For Ga2O3 (R-3c), we want a volume per atom of 9.49 Å³ (within 0.05 Å³) and ask which share of Ga replaced by Al gives it. Calculations with LDA in VASP 6.6.1 were used to find out. Only the settings 0, 25, 50, 75 and 100 % were possible for the runs.

We started at 75 % and got 8.64 Å³.

Since this is too low and we do not yet know which way the value changes, we also ran 25 %, which gives 9.19 Å³.

The direction was right but the step too short. At 0 %, further along, the result is 9.47 Å³.

That lies within the tolerance of the target, so no more runs are needed.